## Determination of the biaxial strain in the (100) plane that gives SnSeS (P2_1/m) a specified in-plane stress

For SnSeS (P2_1/m), the biaxial strain in the (100) plane is varied until the calculated in-plane stress equals 1.77 GPa within 0.20 GPa. All runs use PBE+D3(BJ) in Quantum ESPRESSO 7.5. Only the following settings can be evaluated: -1.6, -0.8, +0.8 and +1.6 %.

An initial run is made at -1.6 % and gives -2.25 GPa.
At this stage the result is too low. It is known that more stretching needs more tensile stress. The search therefore moves to -0.8 %, where the value is -1.07 GPa.
A linear estimate from the last two runs places the target near +1.13 %. The run is therefore made at +0.8 %, the closest available setting, and gives 0.96 GPa.
From a straight line through the previous two points, the target should be reached at roughly +1.44 %. The next run, at +1.6 %, gives 1.87 GPa.
This satisfies the tolerance, and the search is concluded.